# Screening crystals that contain zinc for a target minimum direct gap

The candidates are 13 crystals that contain zinc. The goal is a minimum direct gap of 1.6 eV, within 0.1 eV. Each candidate is calculated separately with RPBE in SIESTA. The structures used here come from a prior relaxation with PBE.

The following table lists the mean atomic mass of the candidates, which is already known.

| candidate | structure | mean atomic mass (u) |
|---|---|---|
| Mg2ZnCd4HgTe8 | Imm2 | 111.56 |
| MgZn4CdO6 | P3m1 | 41.19 |
| Mg2ZnCd4S7 | R-3m | 56.29 |
| ZnP2O6 | C2/c | 24.81 |
| ZnS | P6_3mc | 48.72 |
| ZnBe5O6 | Cm | 17.20 |
| ZnCdPb6Se8 | P2/m | 128.30 |
| Zn5Se2S3 | R3m | 58.10 |
| InGaZnO4 | R3m | 44.85 |
| Zn3P2 | Ia-3 | 51.62 |
| Zn2Cd2HgSe5 | P3m1 | 95.10 |
| ZnSiN2 | P3m1 | 30.37 |
| MgZnSiGeO6 | R3 | 28.64 |

The choice of candidates is guided by earlier results for crystals that contain zinc. In these, the minimum direct gap is mostly smaller when the mean atomic mass is higher.

MgZn4CdO6 is calculated first. It gives 0.6 eV. The result lies below the target. The search moves to a lower mean atomic mass. The next candidate is ZnBe5O6, with 17.20 u. It yields 4.2 eV. A straight line through the last two results puts the target at a mean atomic mass of about 34.53 u. Among the remaining candidates, ZnSiN2 comes nearest, at 30.37 u. It gives 0.7 eV. Fitting a straight line to the last two results gives a mean atomic mass of about 26.98 u. Of the candidates left, MgZnSiGeO6 is closest, with 28.64 u. It yields 3.6 eV. The search ends without a match. The results so far and the search rule place the wanted mean atomic mass between 28.64 u and 30.37 u. None of the untried candidates has a value in that range. The closest result was for ZnSiN2, with 0.7 eV.